At what strain along [1-100] under uniaxial stress does the uniaxial stress of NbSiC2 (R3m) come to 2.5 GPa, give or take 0.5 GPa? This search answers the question with PBEsol calculations run in VASP. Runs are available at -1.5, -0.75, +0.75 and +1.5 % and at no other settings.

We begin at +1.5 % and obtain 4.6 GPa. The value obtained so far is too high. Since more stretching needs more tensile stress, the next run uses -0.75 %, which gives -2.4 GPa.

Fitting a straight line through the last two runs, we expect the target near +0.82 %. The closest setting available is +0.75 %, and there the result is 2.3 GPa. With this result inside the tolerance, we stop after three runs.